For Ru (hcp), we search for the share of Ru replaced by Pt that brings the density to 19.4 g/cm³, within 0.4 g/cm³. Each run uses PBEsol in VASP 6.6.1. Only the settings 0, 25, 50, 75 and 100 % are available for a run, and the search stays within them.

A first run at 50 % returns 17.3 g/cm³. The result lies below the target, and one run leaves the direction open. We therefore calculate at 0 % and find 12.6 g/cm³.

The last two runs, joined by a straight line, point to about 72 %. At 75 %, the nearest available setting, we find 19.5 g/cm³. The search ends here, since the result matches 19.4 g/cm³ within the tolerance.